Which of 9 crystals that contain sodium reaches an elastic constant C12 of 35 GPa, within 1 GPa, is settled by calculation. With LDA in VASP 6.6.1, the candidates are treated one at a time.

The table below lists the formation energy of each candidate, as known from earlier calculations.

| candidate | structure | formation energy (eV/atom) |
|---|---|---|
| NaTaSO2 | P4/mmm | -2.304 |
| NaInO | P4/mmm | -1.132 |
| Cs2NaScF6 | Fm-3m | -3.560 |
| NaNbSeS | P-6m2 | -1.249 |
| K3NaS2 | Fd-3m | -0.977 |
| Na2Te | antifluorite | -0.923 |
| Na2Zn3Te4 | P-43m | -0.403 |
| NaLi2As | Heusler | -0.652 |
| Na2Ca3Te4 | P-43m | -1.179 |

Within crystals that contain sodium, earlier results show a higher formation energy mostly paired with a lower elastic constant C12, and this is what guides the choice here.

First we calculate K3NaS2, which gives 24 GPa. The result lies below the target. We therefore turn to a crystal with a lower formation energy, namely NaNbSeS (-1.249 eV/atom), and obtain 51 GPa. A straight line through the last two results puts the target at a formation energy of about -1.088 eV/atom. Of the remaining candidates, NaInO comes nearest, at -1.132 eV/atom, and it gives 35 GPa. This crystal is therefore the one we were looking for.